Searching films with (001) faces for a wanted electron affinity

We have 9 films with (001) faces. We want one with an electron affinity of 3.35 eV, give or take 0.10 eV. Each candidate is calculated in turn with PBEsol+D3(BJ) in GPAW 26.7.0. Structure relaxation was done separately, with PBE. Earlier calculations give the band gap of each candidate. The table lists these values.

| candidate | crystal structure | film | band gap (eV) |
|---|---|---|---|
| CaO(001) | rock salt | 19.4 Å | 3.06 |
| MgZnO2(001) | – | 9 Å, Zn at the surface | 1.27 |
| MgSiO3(001) | C2/c | 7.4 Å | 2.52 |
| Mg2ZnSnO4(001) | – | 9 Å, Sn at the surface | 1.85 |
| KNaTe(001) | Pnma | 18.7 Å | 1.81 |
| SnSe2(001) | Fd-3m | 8.3 Å | 0.30 |
| CsI3(001) | Pnma | 15.7 Å | 1.90 |
| Sn(001) | diamond | 10.0 Å, H-capped | 0.40 |
| MgO(001) | rock salt | 8.5 Å | 3.57 |

Earlier results on films with (001) faces help here. Where the band gap is larger, the electron affinity is mostly smaller. The next candidate is chosen on this basis. We start with CsI3(001). The result is 4.18 eV. The last result is too high. So the next candidate has a larger band gap: MgSiO3(001), at 2.52 eV. It gives 3.36 eV. This is the crystal we were looking for. Its result matches the target, 3.35 eV.